Among 8 films with (001) faces, the aim is an ionisation energy of 7.164 eV within 0.200 eV. Candidates are calculated one after another with HSE06@PBE in GPAW 26.7.0. Before these calculations, all structures had been relaxed with PBE.

Earlier calculations give the following values of band gap for the candidates.

```
candidate     crystal structure    film  band gap (eV)
CsGaS2(001)                C2/c  16.6 Å          3.695
CdAs(001)                  Pbca  12.2 Å          0.866
Na2SO4(001)                Fddd   6.2 Å          6.326
Zn2As3I(001)               C2/c   3.9 Å          1.813
ZnF2(001)                rutile   7.9 Å          5.870
MgH2(001)                rutile   9.0 Å          4.500
SnO2(001)                rutile   9.7 Å          2.017
GeSnO4(001)              I4_1/a  10.9 Å          2.603
```

Since earlier results for films with (001) faces show a higher ionisation energy mostly where the band gap is larger, the candidates are chosen with this in mind.

1. The first candidate is Zn2As3I(001), with an ionisation energy of 5.428 eV.
2. With the value below the target, CsGaS2(001) is tried next for its larger band gap of 3.695 eV. The result is 6.005 eV.
3. This is too low, so a crystal with a larger band gap comes next: MgH2(001), whose band gap is 4.500 eV. It gives 6.233 eV.
4. The next candidate, ZnF2(001), has a larger band gap (5.870 eV), as the last result was too low. It gives 9.682 eV.

After four runs, the search ends without a match. The results and the guiding rule place the band gap of the wanted crystal between 4.500 eV and 5.870 eV, but no candidate not yet tried lies in that interval. Closest result: MgH2(001), with 6.233 eV.